We want to know at which biaxial strain in the (100) plane the volume per atom of InAu7O4 (C2/m) comes to 19.150 Å³, allowing 0.009 Å³ either way. PBE calculations in the unnamed code will tell us. You can only run the calculation at the following settings: -2, -1, 0, +1 and +2 %.

At 0 %, the first calculation gives 19.271 Å³. The current value is too high. We know that stretching a crystal usually gives it more volume. That points to −1 % as the next setting, and it gives 19.219 Å³.

A linear estimate based on the last two runs points to about −2.3 %. We take the nearest available setting, −2 %, which gives 19.154 Å³. The result is within the tolerance, and the search is finished after three runs.

Here are all of these runs together, in the order we carried them out.

```
strain (%)  volume per atom (Å³)
0                         19.271
−1                        19.219
−2                        19.154
```